Search over biaxial strain in the (0001) plane for a given bulk modulus of Li2ZrN2 (P-3m1)

This section determines, by PBEsol calculations in Quantum ESPRESSO 7.5, the biaxial strain in the (0001) plane that brings the bulk modulus of Li2ZrN2 (P-3m1) to 130 GPa with a tolerance of 1 GPa. The available runs are restricted to -1.6, -0.8, 0, +0.8 and +1.6 %.

Starting at 0 % yields 140 GPa. This is above the target, and a single run does not show which way to move, so a second run is made at -1.6 %. It gives 150 GPa.

A straight line through the last two runs reaches the target at about +1.60 %. The nearest available setting is +1.6 %, which gives 130 GPa. That lies within tolerance of the target of 130 GPa, and the search stops after three runs.